The question here is at which biaxial strain in the (0001) plane the maximum zone-centre phonon frequency without LO shift of MgAl2Se2S2 (R-3m) reaches 565.7 cm⁻¹, within 0.5 cm⁻¹. Calculations with MACE-MPA-0+D3(BJ) in MACE 0.3.16 answer it. Since the calculations can only be done at -2.4, -1.6, -0.8 and 0 %, the question really comes down to which of these settings gets closest.

At -2.4 %, the starting point, the result is 575.1 cm⁻¹. Starting at an extreme setting has a useful consequence here: the value was too high, so every remaining candidate lies on the same side. The next run used -1.6 % and returned 571.6 cm⁻¹. A straight line through the last two runs reaches the target at about -0.25 %. The nearest setting available is 0 %, which gives 566.0 cm⁻¹. This result is within the tolerance, which ends the search.